## Finding a crystal with a given density of states near the Fermi level among films that contain tantalum

Among 14 films that contain tantalum, the one with a density of states near the Fermi level of 1.05 states/eV per atom is to be found, to within 0.03 states/eV per atom. The candidates are calculated one at a time in the unnamed plane-wave code with PBEsol.

The table below gives the mean nearest-neighbour distance for each candidate, as obtained in earlier calculations.

| candidate | crystal structure | film | mean nearest-neighbour distance (Å) |
|---|---|---|---|
| Ta3WMo2(010) | Amm2 | 9.6 Å | 2.6088 |
| Ta2NbTe6(010) | C2/m | 7.2 Å | 2.6372 |
| ZrTaNb2N4(11-20) | P3m1 | 7.5 Å | 2.0988 |
| TaMoN(101) | P4/nmm | 8.6 Å | 2.1143 |
| Hf2TaSi2(100) | P4/mbm | 6.8 Å | 2.5741 |
| Ta2NbC3(001) | Immm | 18.9 Å | 2.1861 |
| ZrTaC2(010) | C2/m | 6.4 Å | 2.1330 |
| ZrTaCu(100) | I4mm | 5.8 Å | 2.6388 |
| TaNb3N4(100) | Imm2 | 7.4 Å | 2.0902 |
| Ta8Pt(100) | I4/mmm | 9.6 Å | 2.7598 |
| Ta18Al19Si2(10-11) | – | 13 Å, Si at the surface | 2.6183 |
| TaSiC2(11-20) | – | 10 Å, Ta at the surface | 1.9052 |
| TaMo3N4(010) | C2/m | 5.7 Å | 2.0371 |
| Ta7Si2C5(11-20) | – | 11 Å, Si at the surface | 2.2687 |

For films that contain tantalum, the mean nearest-neighbour distance and the density of states near the Fermi level have mostly risen together in earlier results: a larger mean nearest-neighbour distance went with a higher density of states near the Fermi level. The next candidate is chosen on this basis.

The first candidate is Hf2TaSi2(100), for which a density of states near the Fermi level of 0.88 states/eV per atom is obtained.

The result lies below the target. For this reason Ta8Pt(100) is taken next, as its mean nearest-neighbour distance is larger (2.7598 Å). A value of 1.09 states/eV per atom is obtained.

A linear estimate from the last two results gives a mean nearest-neighbour distance of about 2.7244 Å for the target. Among those left, ZrTaCu(100) is nearest with 2.6388 Å. It gives 1.15 states/eV per atom.

The result for ZrTaCu(100) has moved away from the target, against the rule of thumb. So mean nearest-neighbour distance is not all that counts, and the search is continued. A smaller mean nearest-neighbour distance should bring the value down, so Ta3WMo2(010) is chosen, with 2.6088 Å. Its result is 1.06 states/eV per atom.

This crystal is therefore the one that was looked for, and the search is complete.